**Tuning the pressure of KCl (rock salt) by biaxial strain in the plane normal to [111]**

For KCl (rock salt), we seek the biaxial strain in the plane normal to [111] at which the pressure equals 0.29 GPa within 0.03 GPa, using PBE calculations in the unnamed plane-wave code. For reference, the available settings are -2.5, -2.08, -1.67, -1.25, -0.83, +0.42, +0.83, +1.25, +1.67, +2.08 and +2.5 %, and no others.

At −2.08 %, the first calculation yields 0.38 GPa.

The current value is too high. From physics, stretching a crystal lowers the pressure in it, so the search steps to −1.67 %. This gives 0.30 GPa. This lies within the tolerance, so the search ends after two runs.